At which biaxial strain in the (100) plane does the mean nearest-neighbour distance of GaPt6Pb (P4/mmm) reach 2.7834 Å, within 0.0007 Å? Calculations with PET-OMat-S in UPET 0.3.1 answer this. Only the settings 0, +0.5, +1 and +1.5 % are available for the runs, so the answer has to be one of these.

The first run, at +1 %, gives 2.7739 Å.

Since the result is too low and one point alone does not give a direction, a second run follows at +1.5 %. The result is 2.7694 Å.

The linear estimate from the last two runs is about -0.06 %. The closest setting we can use is 0 %, and there the result is 2.7833 Å.

This is within the tolerance of the target, so the search ends here.